**Using share of S replaced by Te to steer Cd2SeS (R3m) toward a chosen lattice parameter a**

At which share of S replaced by Te does the lattice parameter a of Cd2SeS (R3m) reach 4.443 Å, within 0.010 Å? We answer this with PBEsol calculations in VASP. The settings available for the runs are 0, 25, 50, 75 and 100 %, and no others.

The first run, at 75 %, gives 4.392 Å. Too low so far. To learn which way to move, we add a run at 50 %, which gives 4.334 Å. A linear estimate based on the last two runs gives 97 %. Next is 100 %, the closest available setting, with a result of 4.450 Å. The result matches the target within the tolerance, so we stop here.